Using SIESTA 5.4.2 with RPBE, we search for the biaxial strain in its plane giving HfTeSe (single layer) a band gap of 0.58 eV, within 0.05 eV. Any run has to use one of 0, +1.2, +2.4 and +4.8 %.

A first run at +4.8 % returns 0.67 eV. Starting from an extreme setting left just one direction open once the first value proved too high. Next in line is +2.4 %, which yields 0.43 eV. The search ends without a match. Between the neighbouring settings +2.4 % and +4.8 % the results bracket 0.58 eV, but both miss the tolerance. +4.8 % comes closest at 0.67 eV. Interpolating linearly, the target would be reached at about +3.9 %.